Calculations with PW91 in GPAW 26.7.0 are used to find, among 11 single layers, one whose electron affinity equals 4.8 eV within 0.1 eV. One candidate is calculated at a time. Before the present calculations, each structure was relaxed with PBEsol. The table below lists, for each candidate, the band gap obtained in earlier calculations.

| candidate | band gap (eV) |
|---|---|
| InCl | 2.770 |
| CaMg2I6 | 3.675 |
| InBr | 2.366 |
| MgCdCl4 | 4.293 |
| InI | 2.084 |
| InS | 1.931 |
| BiSbSe3 | 0.724 |
| GeSnSeO3 | 2.024 |
| ZrSeS | 0.353 |
| Hf4TeSe3S4 | 0.374 |
| MgCdI4 | 2.349 |

For single layers, earlier results indicate that band gap and electron affinity mostly move in opposite directions. Candidates with a larger band gap are therefore expected to have a smaller electron affinity. The first calculation, for CaMg2I6, yields 2.8 eV. This result is too low. A crystal with a smaller band gap is therefore next. This is InS, with a band gap of 1.931 eV. It gives 4.5 eV. Too low, so the search moves to a smaller band gap. BiSbSe3, with 0.724 eV, gives 4.8 eV. The search therefore ends with this crystal, having required three runs in total.